The target is an ionisation energy of 4.8 eV, with a tolerance of 0.1 eV. There are 9 films that contain phosphorus to choose from. Each ionisation energy comes from a PBEsol calculation in VASP. The structures used here come from an earlier relaxation with r2SCAN. The table below lists the band gap of each candidate. These values come from earlier calculations.

| candidate | crystal structure | film | band gap (eV) |
|---|---|---|---|
| B4PN3(010) | Cm | 6.8 Å | 1.119 |
| In6SbAs2P3(10-10) | P31m | 19.5 Å | 0.455 |
| B2PN(11-20) | R3m | 7.2 Å | 0.170 |
| Ca4P2O(100) | I4/mmm | 11.3 Å | 0.203 |
| P3N5(100) | Imm2 | 5.2 Å | 1.799 |
| Al6SbAs3P2(010) | Cm | 18.2 Å | 1.267 |
| BaCd2P2(11-20) | P-3m1 | 4.5 Å | 1.076 |
| AlBPN(11-20) | P3m1 | 6.3 Å | 1.844 |
| Al2PN(100) | P-4m2 | 16.0 Å | 0.607 |

Among films that contain phosphorus, a larger band gap usually goes with a higher ionisation energy. The search uses this to pick the next candidate.

The first candidate is P3N5(100). Its ionisation energy comes out as 6.7 eV.

This lies above the target. Next is Al2PN(100), whose band gap is smaller, at 0.607 eV. Its result is 4.8 eV.

This crystal reaches 4.8 eV within the tolerance. The search stops here.